Using PBE0@PBE in GPAW, I calculate the ionisation energy of one candidate at a time, looking among 12 films with (010) faces for a value of 6.53 eV within 0.09 eV. The crystal structures were relaxed beforehand with r2SCAN.

Known band gaps from earlier calculations, one per candidate:

```json
[
  {"candidate": "NaNO2(010)", "crystal structure": "Imm2", "film": "10.8 Å", "band gap (eV)": 4.716},
  {"candidate": "CaC2(010)", "crystal structure": "C2/c", "film": "4.1 Å", "band gap (eV)": 5.635},
  {"candidate": "Nb2O5(010)", "crystal structure": "Pmmn", "film": "19.3 Å", "band gap (eV)": 3.887},
  {"candidate": "Y2O3(010)", "crystal structure": "Pccn", "film": "6.1 Å", "band gap (eV)": 5.059},
  {"candidate": "Ta2O5(010)", "crystal structure": "Cmmm", "film": "19.5 Å", "band gap (eV)": 3.501},
  {"candidate": "Al2GaInN4(010)", "crystal structure": "Cm", "film": "6.5 Å", "band gap (eV)": 3.425},
  {"candidate": "Cd4PbS5(010)", "crystal structure": "C2/m", "film": "3.9 Å", "band gap (eV)": 3.468},
  {"candidate": "Al4GaSb5(010)", "crystal structure": "Imm2", "film": "10.9 Å", "band gap (eV)": 1.823},
  {"candidate": "Al2SiGeO7(010)", "crystal structure": "Cm", "film": "11.8 Å", "band gap (eV)": 5.590},
  {"candidate": "In2O3(010)", "crystal structure": "Pbcn", "film": "11.0 Å", "band gap (eV)": 2.330},
  {"candidate": "AlGaInAs3(010)", "crystal structure": "Imm2", "film": "6.2 Å", "band gap (eV)": 1.583},
  {"candidate": "BiSI(010)", "crystal structure": "Pnma", "film": "6.3 Å", "band gap (eV)": 3.066}
]
```

Among films with (010) faces, a larger band gap has mostly gone with a higher ionisation energy in earlier results. This guides which candidate I try next.

The search begins with Al2SiGeO7(010), with an ionisation energy of 8.82 eV. Above the target, so the next candidate should have a smaller band gap. Al4GaSb5(010), at 1.823 eV, gives 5.43 eV. From a straight line through the two latest results, the target lies near a band gap of 3.045 eV. BiSI(010), with 3.066 eV, is closest and gives 6.55 eV. That puts it within the tolerance of the target, so this is the crystal sought, found after three runs.